The question here is at which biaxial strain in the (0001) plane the density of TiB2 (P6/mmm) reaches 4.35 g/cm³, to within 0.01 g/cm³. We answer it with PET-OMat-S calculations in UPET 0.3.1. The runs are restricted to -1, 0, +1 and +2 %. No other settings can be used.

The search begins with a run at 0 %, giving 4.49 g/cm³.

The current value is too high. It is known that stretching a crystal usually lowers its density, so +1 % is the sensible next step. The run at +1 % gives 4.42 g/cm³.

A linear estimate from the last two runs gives about +2.0 %. The nearest setting we can use is +2 %, and it yields 4.35 g/cm³.

This meets the target of 4.35 g/cm³ within the tolerance, so no further runs are needed.